Among 15 crystals of space group I4/mmm, we look for a density of 19.513 g/cm³, give or take 0.400 g/cm³. The candidates are calculated one after another using r2SCAN+SOC in the unnamed plane-wave code. We already have the mean atomic mass for all candidates, as listed below.

```
candidate  mean atomic mass (u)
Nb2W                     123.22
Hf2WC3                    96.14
Pd3Pt                    128.59
Al6CuPt2                  68.40
Hf2TiC3                   73.48
LaMg2Zn2                  63.66
Ag3Pd                    107.51
VRh8                      97.14
Zr4CN2                    57.85
W3Ge4                    120.29
ZrPt8                    183.54
LiHf2                    121.31
ZrNb3N4                   53.25
ZrHf2C3                   80.71
Ga2BC2                    34.86
```

For crystals of space group I4/mmm, earlier results suggest a simple guide: a higher mean atomic mass usually comes with a higher density. The search begins with Ag3Pd, which gives 10.767 g/cm³. Too low. We move to ZrPt8, whose mean atomic mass is higher at 183.54 u, and get 19.401 g/cm³. That matches the target of 19.513 g/cm³, so this is the crystal we were looking for, found after two runs.